Which of these 9 crystals of space group P-43m reaches a volume per atom of 14.042 Å³ within 0.900 Å³? Running them in turn with HSE06 in the unnamed code.

Mean atomic mass for all candidates, known beforehand:

| candidate | mean atomic mass (u) |
|---|---|
| HgPb3S4 | 118.80 |
| MgHg3Te4 | 142.06 |
| Hg3PbS4 | 117.15 |
| Li3VTe4 | 72.77 |
| Hg3PbTe4 | 164.92 |
| Hf4PdPt3Ge4 | 141.34 |
| In3BN4 | 51.41 |
| AlIn3N4 | 53.43 |
| Hg3PbSe4 | 140.61 |

We pick using a trend seen before in crystals of space group P-43m. Those with a higher mean atomic mass mostly have a larger volume per atom. The trend is not assumed beyond crystals of space group P-43m.

HgPb3S4 first. Result: 33.297 Å³. Too high. Next comes In3BN4, whose mean atomic mass is lower at 51.41 u. Its result is 12.368 Å³. From the last two results, a straight line points to a mean atomic mass of about 56.80 u. Ran AlIn3N4 (53.43 u): 14.017 Å³. This is the one. We stop here.